### Among crystals that contain lead, one with the right formation energy

To find which of 12 crystals that contain lead reaches a formation energy of -2.7495 eV/atom, to within 0.1000 eV/atom, the candidates go through PBEsol calculations in VASP one at a time. Earlier calculations supply one number per candidate, the volume per atom:

| candidate | structure | volume per atom (Å³) |
|---|---|---|
| Cd3PbTe4 | Pm-3m | 28.6 |
| Sn2Pb2SeS3 | Pm | 25.3 |
| CaLiPb2 | F-43m | 27.6 |
| Mg2CdPbF8 | I4/mmm | 12.5 |
| Si3Ge2SnPb2C4 | P1 | 17.1 |
| CaTi2PbO6 | Amm2 | 11.9 |
| La2SnPbO6 | R-3 | 15.9 |
| HgPbTe2 | R-3m | 30.1 |
| CoCuRePb | F-43m | 14.6 |
| Zn2PbO4 | Cmmm | 12.6 |
| LiCuHgPbTe4 | I-4 | 31.6 |
| SnPbTeSe | R3m | 29.7 |

Earlier results for crystals that contain lead show that those with a larger volume per atom mostly have a higher formation energy. This guides the choice of the next candidate. The first candidate is CaLiPb2, with a formation energy of -0.2839 eV/atom. The result is too high. Aiming lower, we pick a candidate with a smaller volume per atom, namely CaTi2PbO6 with 11.9 Å³, and obtain -2.8192 eV/atom. That is close enough to the target to end the search, after two runs, with this crystal.